Which of the crystals that contain boron has the wanted maximum zone-centre phonon frequency without LO shift

Among 14 crystals that contain boron, we look for one whose maximum zone-centre phonon frequency without LO shift is 694 cm⁻¹, allowing 40 cm⁻¹. Each candidate's maximum zone-centre phonon frequency without LO shift is calculated in turn using PBEsol in VASP 6.6.1. For reference, the table lists the volume per atom of each candidate, taken from earlier calculations.

```
candidate         volume per atom (Å³)
BSbO4 (I4_1/amd)                   9.1
InB2AsP2 (P3m1)                   16.1
YRh3B (Pm-3m)                     14.3
Al2GaBN4 (Pmm2)                    9.4
Ag2BC2 (I4/mmm)                   12.2
GaInB2N4 (P2/m)                   11.2
Al2BSb3 (I-4m2)                   25.3
CoB (NiAs type)                    7.9
AlBSbN (Pmc2_1)                   17.1
Ga2BSb3 (P3m1)                    24.9
LiBO2 (I-42d)                      7.2
GaInBAs3 (Imm2)                   21.0
InBN2 (P-4m2)                      9.9
GaBSbP (Pmm2)                     18.6
```

Among crystals that contain boron, a larger volume per atom has mostly gone together with a lower maximum zone-centre phonon frequency without LO shift in earlier results. This trend, which we apply only within crystals that contain boron, guides our choice. The search starts with GaInB2N4, for which the result is 1725 cm⁻¹. Since the result is above the target, we turn to a crystal with a larger volume per atom, namely Al2BSb3 (25.3 Å³). It gives 497 cm⁻¹. A linear estimate based on the last two results gives a volume per atom of about 23.0 Å³, and Ga2BSb3, with 24.9 Å³, is closest among the remaining candidates. Its result is 543 cm⁻¹. That is too low, so the next candidate should have a smaller volume per atom: GaInBAs3, with 21.0 Å³, which gives 550 cm⁻¹. As this falls short, the next choice is GaBSbP, whose volume per atom of 18.6 Å³ is smaller, and its result is 706 cm⁻¹. This is the crystal we were looking for, so the search ends here after five runs.